Calculations with PBEsol in GPAW were run one candidate at a time to find which of 9 crystals that contain bromine gives a mean nearest-neighbour distance of 3.1778 Å within 0.0300 Å. For all candidates, the mean atomic mass was available beforehand, as listed below.

\begin{tabular}{lr}
\hline
candidate & mean atomic mass (u) \\
\hline
Bi4PBrO4 (C2/m) & 101 \\
SrHBr (P4/nmm) & 56 \\
K2AlTlBr6 (Fm-3m) & 79 \\
Ag5Br2Cl3 (Immm) & 81 \\
CsSnIBr2 (P4/mmm) & 108 \\
Cs2MgCdBr6 (P-6m2) & 88 \\
Cs2BaSnBr2Cl4 (I4/mmm) & 82 \\
NaBBr4 (Cmcm) & 59 \\
NaAgBr2 (P3m1) & 73 \\
\hline
\end{tabular}

The candidates were ordered using a trend found in earlier results for crystals that contain bromine: those with a higher mean atomic mass mostly had a larger mean nearest-neighbour distance.

Run one was done for Cs2MgCdBr6 and gave 2.9172 Å. Since the value fell short of the target, Bi4PBrO4 was chosen for its higher mean atomic mass of 101 u. The result was 2.4007 Å. The rule of thumb failed for Bi4PBrO4, whose result moved further from the target. The mean atomic mass was clearly not the only influence, and the search proceeded. With the result too low, the search moved to a higher mean atomic mass: CsSnIBr2 (108 u), which gave 3.1688 Å. This crystal satisfied the criterion, and the search was closed.